**Finding the strain along [111] under uniaxial stress that gives AlFe3 (Fm-3m) a chosen density**

The task is to find the strain along [111] under uniaxial stress that brings the density of AlFe3 (Fm-3m) to 6.82 g/cm³, within 0.01 g/cm³. Each run is an MEAM calculation in LAMMPS. Runs are available only at -3.6, -2.4, -1.2 and 0 %.

The starting point is 0 %. There the value is 6.77 g/cm³. At this point the value is too low. A known fact helps here: stretching a crystal usually lowers its density. It points the search toward -2.4 %. The value for -2.4 % is 6.86 g/cm³. Draw a straight line through the last two results. It meets the target near -1.3 %. We run the nearest setting, -1.2 %, and get 6.82 g/cm³. The target was 6.82 g/cm³. This result lies within the tolerance, so we stop after three runs.